We search 8 crystals with the zinc-blende structure for a bulk modulus of 136.19 GPa within 7.00 GPa, computing one candidate at a time with rev-vdW-DF2 in VASP.

The table below lists the mean nearest-neighbour distance of each candidate, taken from earlier calculations.

```
candidate,mean nearest-neighbour distance (Å)
InN,2.176
BN,1.567
ZnO,1.989
BP,1.965
SiC,1.893
BAs,2.081
ZnTe,2.657
CdSe,2.665
```

Past results for crystals with the zinc-blende structure guide the search. In these crystals a larger mean nearest-neighbour distance mostly means a lower bulk modulus.

The search begins with ZnTe. The calculation yields a bulk modulus of 46.38 GPa.

The result lies below the target. You move to a smaller mean nearest-neighbour distance and pick InN (2.176 Å), which yields 126.28 GPa.

The last two points suggest, on a straight line, a mean nearest-neighbour distance of roughly 2.116 Å. Among the remaining crystals BAs is closest, at 2.081 Å. Its result is 134.06 GPa.

That matches the target of 136.19 GPa, and the search ends after three runs.